Which share of Te replaced by Se brings the effective electron mass of Cs2Te3 (Cmc2_1) to 0.528 mₑ, within 0.004 mₑ, was established by successive r2SCAN calculations with VASP. Calculations are available only at 0, 16.7, 50, 83.3 and 100 %, so the search is confined to these settings.

A first run at 16.7 % produces 0.435 mₑ.
The result lies below the target. To find out which way to go, a further run at 0 % was performed, which gives 0.426 mₑ.
Reversing direction, the calculation at 50 % gives 0.482 mₑ.
A linear estimate based on the two most recent runs places the target near 91 %, so the next calculation is made at 83.3 %, the closest available setting. It yields 0.526 mₑ.
This is close enough to the target of 0.528 mₑ, and the search ended after four runs.